At what share of I replaced by Br does RbI (rock salt) reach a band gap of 4.99 eV, within 0.03 eV? To find out, I run calculations with HSEsol in VASP. Structural relaxation was done beforehand with PBEsol. The setup allows runs at 0, 25, 50, 75 and 100 %, with no settings in between or beyond these.

The run at 100 % comes out at 5.42 eV.
The value from the first run, taken at an end of the range, was too high. The settings left to try all lie on the same side of it. Of these, 50 % is next, with a result of 4.98 eV.
This meets the target of 4.99 eV within the tolerance, which ends the search.
To reach exactly 4.99 eV, the interpolation between runs suggests about 51.1 %.